# Tuning the volume per atom of BeCl2 (Ibam) by biaxial strain in the (100) plane

At which biaxial strain in the (100) plane does the volume per atom of BeCl2 (Ibam) come to 21.84 Å³? The tolerance is 0.06 Å³. Runs are done with r2SCAN+D3(BJ) in the unnamed plane-wave code. The choice is limited to -2, -1, 0, +1 and +2 %. Runs at other settings are not possible.

Starting point: +1 %. Result: 22.14 Å³. The value so far is too high. It is known that stretching a crystal usually gives it more volume. So the next setting is 0 %. It gives 21.86 Å³. This is within the tolerance. The search ends here.